Adjusting pressure to reach a target lattice parameter b in Co3RuSi8 (Cmmm)

For Co3RuSi8 (Cmmm), the pressure is sought at which the lattice parameter b equals 10.88 Å to within 0.01 Å. The calculations employ PBEsol and were run in VASP. Runs are possible at 0, 4, 8 and 12 GPa and at no other settings.

The initial run was made at 8 GPa and produced 10.82 Å. The value obtained so far is too low. Since pressure usually shortens the lattice parameters, the next run was made at 0 GPa, which gives 10.94 Å. A straight line through the last two runs reaches the target at about 4.0 GPa. The nearest available setting is 4 GPa, which gave 10.88 Å. The result is within the tolerance, so no further runs are required.